At which biaxial strain in the (100) plane does Zn2CdO3 (Imm2) have a mean nearest-neighbour distance of 2.018 Å? A deviation of up to 0.001 Å is accepted. The search uses PBE+D4 calculations run in CP2K 2026.2. Runs are possible only at the following settings: -0.75, 0, +0.75 and +1.5 %.

The first setting is 0 %. It yields 2.023 Å. The current value is too high. It is known that stretching a crystal usually moves its atoms apart. The next setting is chosen on that basis. The run uses -0.75 %. It gives 2.018 Å. This matches the target of 2.018 Å closely enough. The search ends.